## Searching films with (11-20) faces for a chosen electron affinity

The task is to find a crystal with an electron affinity of 2.330 eV, within 0.090 eV. There are 14 films with (11-20) faces to choose from. We calculate them one by one with HSE03 in VASP. The structures used here come from an earlier relaxation with PBE.

The band gap of every candidate is known from earlier calculations. Here they are.

| candidate | crystal structure | film | band gap (eV) |
|---|---|---|---|
| TlBiSe2(11-20) | R-3m | 10.8 Å | 0.36 |
| AlBSbAs(11-20) | R3m | 7.8 Å | 1.09 |
| Sc2CS(11-20) | P3m1 | 5.7 Å | 1.45 |
| Be3Se2O(11-20) | – | 11 Å, O at the surface | 3.94 |
| GaInSb2(11-20) | P3m1 | 6.8 Å | 0.94 |
| Pb5TeS4(11-20) | R-3m | 8.6 Å | 1.71 |
| CdHgSeS(11-20) | – | 9 Å, S at the surface | 1.74 |
| BaCeO2F2(11-20) | R3m | 4.1 Å | 3.61 |
| AlIn2Sb2As(11-20) | P3m1 | 9.0 Å | 1.28 |
| Al2In2AsP3(11-20) | – | 8 Å, As at the surface | 1.93 |
| ZnCdO2(11-20) | P3m1 | 6.9 Å | 1.99 |
| CdS(11-20) | – | 8 Å, S at the surface | 2.62 |
| Si3Sn(11-20) | P3m1 | 4.1 Å, H-capped | 3.22 |
| CdZnS2(11-20) | R3m | 8.0 Å | 2.80 |

Earlier results for films with (11-20) faces show a pattern. Those with a larger band gap mostly have a smaller electron affinity. We use this to choose the next candidate. We start with Be3Se2O(11-20). The result is 1.725 eV. This lies below the target. So we move to a smaller band gap. Si3Sn(11-20) has 3.22 eV and gives 2.624 eV. Linear estimate puts the band gap at about 3.46 eV, so BaCeO2F2(11-20) (3.61 eV) is next. It gives 2.306 eV. This is the crystal we want. It took three runs to find it.